Protocol: the strain along [100] under uniaxial stress needed for a target volume per atom of TaNbB2 (Amm2)

The question is at which strain along [100] under uniaxial stress the volume per atom of TaNbB2 (Amm2) reaches 11.491 Å³, within 0.009 Å³. I answer it with PBE calculations in CP2K. I can run the calculations only at the following settings: 0, +1, +2 and +3 %.

Run 1 is at 0 %. It gives 11.426 Å³. The result so far is too low. Since stretching a crystal usually gives it more volume, I move to +2 %, which gives 11.550 Å³.

Drawing a straight line through the last two runs puts the target at roughly +1.0 %. I take +1 %, the nearest available, and get 11.487 Å³. The result lies within the tolerance. I end the search after three runs.